## Finding the biaxial strain in the (110) plane at which Ba2RuO4 (I4/mmm) reaches a target density

Target: a density of 6.69 g/cm³ for Ba2RuO4 (I4/mmm), with a tolerance of 0.02 g/cm³. We vary the biaxial strain in the (110) plane and calculate each case with PBE in Quantum ESPRESSO 7.5. The available runs are at -1.5, 0, +1.5 and +3 % only.

Starting from -1.5 %, we obtain 6.84 g/cm³. The current value is too high, and stretching a crystal usually lowers its density. So the next run uses 0 %. The result is 6.70 g/cm³. The result matches 6.69 g/cm³ within the tolerance, which ends the search after two runs.